**Matching a target band gap of Ba2ZrSnO6 (P4/mmm) through adjustment of the strain along [001] under uniaxial stress**

The aim is to determine the strain along [001] under uniaxial stress at which the band gap of Ba2ZrSnO6 (P4/mmm) reaches 2.279 eV to within 0.020 eV. The question is addressed through calculations with PBEsol in Quantum ESPRESSO 7.5. Runs were possible at -3, -2, -1 and 0 % only, and the discussion below is confined to these settings.

At -1 %, the initial calculation yields a value of 2.401 eV. As the value exceeds the target and the direction of change is not yet known, a second run is carried out at -3 %. It gives 2.636 eV. From the last two runs, a linear estimate gives about 0.0 %. Of the available settings, 0 % lies closest, and it yields 2.277 eV. The result agrees with the target of 2.279 eV to within the tolerance, so no further runs are required.